For 13 crystals of four elements, a Young's modulus of 214.77 GPa is sought, within 9.00 GPa. One candidate at a time is calculated, using SevenNet-0 in SevenNet.

Values of mean nearest-neighbour distance from earlier calculations are available for all candidates. They are shown here.

| candidate | structure | mean nearest-neighbour distance (Å) |
|---|---|---|
| Ba2ZrTaO6 | P4/mmm | 2.249 |
| InAuPdSn | P3m1 | 2.770 |
| EuFe2AsP | I4mm | 2.408 |
| CoNi2RuSi8 | Cm | 2.321 |
| TaWMoN3 | R3 | 2.198 |
| HfW3Mo2N6 | C2/m | 2.171 |
| Sc2Al2GeC2 | R3m | 2.198 |
| InCu2BTe4 | I-4 | 2.444 |
| IrRu2MoO8 | Pmmm | 1.988 |
| PrYO2F2 | R3m | 2.368 |
| CoNiAsP | P3m1 | 2.330 |
| Na2TaSbO6 | P2_1/c | 2.075 |
| Li2CdSnS4 | I-42m | 2.453 |

For crystals of four elements, earlier results indicate that a larger mean nearest-neighbour distance mostly goes with a lower Young's modulus. The candidates are chosen with this in mind.

For CoNiAsP, taken first, a Young's modulus of 75.96 GPa is found. This is too low. So a crystal with a smaller mean nearest-neighbour distance is taken next: Na2TaSbO6, with 2.075 Å. It gives 217.83 GPa. This is the crystal that was looked for, and the search ends.